# Share of Se replaced by S needed for a given volume per atom in Ge3Sb2Te3Se3 (Cm)

At what share of Se replaced by S is the volume per atom of Ge3Sb2Te3Se3 (Cm) equal to 29.2 Å³, within 0.1 Å³? r2SCAN calculations in VASP 6.6.1 give the answer. The search is limited to 0, 33.3, 66.7 and 100 %, as runs at other settings are not possible.

A run at 33.3 % yields 28.9 Å³.

The value is below the target. With one run the direction is unknown, so a second run follows at 0 %. It gives 29.1 Å³. That result is close enough to 29.2 Å³. The search stops after two runs.